Screening crystals that contain copper by formation energy

The question is which of 14 crystals that contain copper has a formation energy of -0.433 eV/atom, within 0.040 eV/atom. The formation energy is calculated for one candidate at a time with r2SCAN in VASP 6.6.1. Earlier calculations already give the mean nearest-neighbour distance for every candidate. These values are collected in the following table.

| candidate | mean nearest-neighbour distance (Å) |
|---|---|
| TiCu6W (Pmm2) | 2.526 |
| NaCu4Se4 (P-3m1) | 2.452 |
| Cu2AgSn3 (R-3c) | 2.626 |
| CuAg2Sn (Pmm2) | 2.839 |
| Cs6CuAgO2 (P-6m2) | 3.065 |
| InCuAg2 (P-6m2) | 2.759 |
| ZrZnCu2Se4 (I-42m) | 2.447 |
| GaCuSeS (P-4) | 2.335 |
| GaCuW2O8 (C2/c) | 1.884 |
| Al6Cu2Ir (P2/m) | 2.500 |
| Cu5Cl4F (I4/mmm) | 2.314 |
| Zr2Cu3Ag (P3m1) | 2.700 |
| MgCuSn (half-Heusler) | 2.674 |
| AlCuTe2 (I-42d) | 2.597 |

The choice is guided by earlier results for crystals that contain copper. In these, crystals with a larger mean nearest-neighbour distance mostly also have a higher formation energy.

The calculation for TiCu6W, the first candidate, gives 0.152 eV/atom.

That is too high, so the next candidate should have a smaller mean nearest-neighbour distance: Cu5Cl4F, with 2.314 Å. It gives -0.519 eV/atom.

A linear estimate from the last two results gives a mean nearest-neighbour distance of about 2.341 Å. The closest remaining candidate is GaCuSeS (2.335 Å). Its result is -0.642 eV/atom.

The result for GaCuSeS goes against the guide, so mean nearest-neighbour distance cannot be the only factor. The search continues from here. Since the value is too low, a larger mean nearest-neighbour distance is needed. ZrZnCu2Se4 has 2.447 Å and gives -0.771 eV/atom.

ZrZnCu2Se4 does not follow the rule of thumb: its result moved away from the target. So mean nearest-neighbour distance is not the whole story. The search goes on. Since the value is too low, a larger mean nearest-neighbour distance is needed. Al6Cu2Ir has 2.500 Å and gives -0.295 eV/atom.

Since the value is too high, a smaller mean nearest-neighbour distance is needed. NaCu4Se4 has 2.452 Å and gives -0.398 eV/atom.

This is the crystal that was looked for, so the search ends here.